Worked exercise: using vdW-DF-C09 in SIESTA, determine the biaxial strain in the (0001) plane for which the minimum direct gap of AlGe2SbSe5 (P3m1) equals 0.648 eV to within 0.004 eV. Before these calculations were made, each structure was relaxed using rev-vdW-DF2. Only the settings -0.8, 0, +0.8 and +1.6 % can be computed. Intermediate values are not available.

At 0 % the calculation gives 0.629 eV. Since the result is too low and its trend is not yet known, a second calculation is carried out at +0.8 %, giving 0.594 eV.

From a linear estimate, about -0.43 % should hit the target. The closest available setting is -0.8 %, and its result is 0.648 eV. The value is now close enough to 0.648 eV, and no further runs are needed.